## Screening crystals that contain sulfur for one particular effective hole mass

Among 10 crystals that contain sulfur, we look for an effective hole mass of 0.80 mₑ, within 0.02 mₑ. Calculations with EV93 in VASP 6.6.1 handle one candidate at a time. The atomic positions and cells come from an earlier relaxation with r2SCAN.

For each candidate, the minimum direct gap comes from earlier calculations. They are listed below.

| candidate | structure | minimum direct gap (eV) |
|---|---|---|
| LiAlS2 | I-42d | 4.284 |
| LiGaS2 | I-42d | 3.713 |
| AlGaAu2S4 | I-4 | 0.942 |
| CdHg2SeS2 | Cmc2_1 | 0.480 |
| MgCdSnS3 | P3m1 | 1.587 |
| MgSnPbS3 | P3m1 | 0.948 |
| Mg2CdSeS2 | Cmc2_1 | 3.130 |
| MgGeSnS3 | P3m1 | 0.705 |
| Sr2Au2SeSF2 | P4mm | 0.794 |
| Zn2CdHgS4 | R3m | 1.275 |

Earlier results for crystals that contain sulfur show a pattern. Those with a larger minimum direct gap mostly have a larger effective hole mass. That helps steer the search.

Starting with MgCdSnS3, we get 0.62 mₑ. This is below the target. A candidate with a larger minimum direct gap should help, and Mg2CdSeS2 has one, at 3.130 eV. Its result is 0.79 mₑ. It lies within the tolerance, so this is the crystal that was sought. The search took two runs.